## Mean nearest-neighbour distance of Si3Ge2SnC2 (Cmm2) as a function of pressure

The aim is to find the pressure for which Si3Ge2SnC2 (Cmm2) has a mean nearest-neighbour distance of 2.0602 Å, to within 0.0020 Å. Calculations with PET-OMat-S, carried out in UPET 0.3.1, serve this purpose. Only the settings 0, 2.5, 5 and 7.5 GPa are accessible to calculation.

The starting point is 0 GPa, which gives 2.0995 Å. It is known that pressure usually brings the atoms closer together. As the value at this stage is too high, the search proceeds to 2.5 GPa, which gives 2.0841 Å. According to a linear estimate from the last two runs, the target lies at about 6.4 GPa. The calculation is carried out at 7.5 GPa, the nearest available setting, and produces 2.0589 Å. With 2.0589 Å at 7.5 GPa, the target is reached. The search thus concluded after three runs.